At what biaxial strain in the (10-10) plane is the volume per atom of Hf (hcp) 22.57 Å³, to within 0.04 Å³? We find out with PBE calculations in CP2K 2026.2. Runs are possible only at -1.5, -0.75, 0, +0.75 and +1.5 %.

The first try uses +0.75 % and yields 22.80 Å³. With the value too high, the search turns to 0 %, because stretching a crystal usually gives it more volume. The run gives 22.58 Å³. With this result inside the tolerance, the search ends. It takes two runs in all.